Our task is to find the pressure at which CSO (R3m) has a density of 2.247 g/cm³, within 0.040 g/cm³. Calculations with HSE06+D3, run in VASP, will answer it. Only the settings 0, 2, 4, 6 and 8 GPa are open to calculation, and no values in between can be tried.

Starting at 0 GPa, we find 1.453 g/cm³. So far the value is too low. Physics gives a clear hint here: pressure raises the density. Following that hint, we move to 2 GPa and obtain 1.801 g/cm³. The last two points, joined by a straight line, reach the target at about 4.6 GPa. At 4 GPa, the nearest setting, the result is 1.994 g/cm³.

By a straight-line estimate from the two latest runs, we need about 6.6 GPa. The closest setting is 6 GPa, which gives 2.136 g/cm³. A linear estimate from the last two runs puts the target near 7.6 GPa. The nearest setting we can use is 8 GPa, and it gives 2.254 g/cm³. This result lies within the tolerance, which completes the search.